**Which of the crystals of four elements meets a set effective hole mass**

Which of 12 crystals of four elements has an effective hole mass of 0.22 mₑ, within 0.05 mₑ? To answer this, optB88-vdW calculations in CP2K 2026.2 were run for one candidate at a time. Values of minimum direct gap for all candidates were available from earlier calculations and are tabulated below.

| candidate | structure | minimum direct gap (eV) |
|---|---|---|
| KLiSn4I10 | I422 | 1.50 |
| AuBiNF | P3m1 | 0.78 |
| SrPbAsI | R3m | 1.49 |
| SrPbPI | R3m | 1.60 |
| Al3In2As3P2 | R3m | 0.64 |
| SrPbSbI | R3m | 1.37 |
| Pb5Te2SeS2 | I4mm | 0.77 |
| CsSbP2O8 | P-3 | 2.61 |
| Pb4TeSeS2 | Pm | 0.60 |
| Al3BAs2P2 | P3m1 | 0.64 |
| YScGaN3 | Imm2 | 1.65 |
| ScPbAsI2 | P-6m2 | 0.90 |

The choice of candidates followed a trend seen in earlier results for crystals of four elements: where the minimum direct gap was larger, the effective hole mass was mostly larger as well. For SrPbPI, the first candidate, the result was 0.82 mₑ. Since the value exceeded the target, ScPbAsI2 was chosen for its smaller minimum direct gap of 0.90 eV. Its result was 0.79 mₑ. Too high. A smaller minimum direct gap was sought, and Pb4TeSeS2, at 0.60 eV, gave 0.25 mₑ. With this result inside the tolerance, the crystal was identified and no further candidates were examined. The search used three runs.